The task was to find the biaxial strain in its plane that brought the band gap of WMoTe4 (single layer) to 0.99 eV, within 0.01 eV. Calculations were done with PBEsol in Quantum ESPRESSO. Runs were possible only at 0, +0.5, +1 and +2 %.

The first run, at 0 %, gave 1.15 eV. Because the first run, at an extreme setting, already gave a value that was too high, the search could only move in one direction. +1 % came next and gave 1.07 eV. Following a straight line through the previous two runs to about +2.00 %, we ran at the nearest setting, +2 %, and obtained 0.99 eV. That result lay close enough to the target of 0.99 eV, so no further runs were made.